Finding the biaxial strain in the (010) plane that gives Si2GeSn (Pm) a target minimum optical phonon frequency

The target is a minimum optical phonon frequency of 57.7 cm⁻¹ for Si2GeSn (Pm), with a tolerance of 0.7 cm⁻¹, and the setting to be varied is the biaxial strain in the (010) plane. The calculations are done with PET-MAD-S 1.6 in UPET. The calculations are possible at the settings 0, +1.5, +3 and +4.5 % and at no others.

The search begins at +1.5 %, where the result is 49.0 cm⁻¹. Because the result is too low and a single run cannot reveal the direction to take, a further calculation follows at 0 %. It gives 44.7 cm⁻¹. By a linear estimate from the two most recent runs, the target lies at about +4.5 %. The calculation at the nearest available setting, +4.5 %, gives 57.7 cm⁻¹. This result lies close enough to the target, so no further runs are needed.

Each of the runs mentioned above is listed in the table that follows, in the order of calculation.

| strain (%) | min. optical phonon at Γ (cm⁻¹) |
|---|---|
| 1.5 | 49.0 |
| 0 | 44.7 |
| 4.5 | 57.7 |